**WMoO6 (I4/mmm): lattice parameter c against pressure**

For WMoO6 (I4/mmm), the lattice parameter c is to be brought to 15.22 Å within 0.01 Å by choosing the pressure. Runs use PBEsol in Quantum ESPRESSO. Runs are possible only at 0, 2.5, 5 and 7.5 GPa.

A first run is made at 2.5 GPa. It gives 15.16 Å. The value so far is too low. Since pressure usually shortens the lattice parameters, the next setting is 0 GPa, on the side this points to. It gives 15.22 Å. This lies close enough to the target of 15.22 Å, and the search stops after two runs.